The task: find the pressure at which Si2SnO6 (C2) has a density of 3.523 g/cm³, to within 0.030 g/cm³. Each run is a PBE calculation in Quantum ESPRESSO. Only the settings 0, 1.5, 3 and 6 GPa are available for runs.

At 0 GPa, the first result is 3.381 g/cm³.

Because pressure raises the density, a value that is too low points to 1.5 GPa. That run gives 3.543 g/cm³. This is within the tolerance, so the search stops here.